**Finding a crystal with a chosen electron affinity among films that contain oxygen**

The aim is to find which of 12 films that contain oxygen has an electron affinity of 2.14 eV, within 0.08 eV. The electron affinity is calculated for one candidate at a time with BLYP in SIESTA 5.4.2. Before these calculations, the structures were relaxed with a different method, PBEsol. The band gap of each candidate is known from earlier calculations and is listed in the table below.

```
candidate          crystal structure                    film  band gap (eV)
HfO2(110)                   I4_1/amd                   7.0 Å          3.437
ScInO3(11-20)                    R3c                   5.4 Å          2.051
Ti2O3(10-11)                    R-3c                   4.2 Å          0.333
GaCuO2(100)                   Pna2_1                   5.3 Å          0.526
ZrTiPb2O6(010)                  Amm2                  16.0 Å          2.537
YTaO4(010)                      P2/c                  16.3 Å          4.092
TaNO(010)                     P2_1/c                   5.0 Å          0.733
YAlO3(11-20)                       –   8 Å, O at the surface          4.168
Y3Al3Se2O7(11-20)                  –  8 Å, Se at the surface          2.647
Ag2O(111)                      Pn-3m                  10.9 Å          0.479
Y3Al3S2O7(11-20)                   –   8 Å, S at the surface          3.104
ZrHfO4(010)                     Pmmn                   7.1 Å          3.478
```

Earlier results for films that contain oxygen show that those with a larger band gap mostly have a smaller electron affinity. This was used to guide the choice of the next candidate.

The first calculation, for YAlO3(11-20), gives 2.01 eV. This is too low, so a crystal with a smaller band gap is next: ZrHfO4(010), whose band gap is 3.478 eV. It gives 2.05 eV. A straight line through the last two results puts the target at a band gap of about 1.925 eV. Of the remaining candidates, ScInO3(11-20) comes nearest (2.051 eV), and it gives 4.10 eV. A straight line through the last two results suggests a band gap near 3.415 eV. Of those remaining, HfO2(110) (3.437 eV) is closest, and it gives 2.10 eV. The result matches the target of 2.14 eV within the tolerance, so this crystal is the one sought.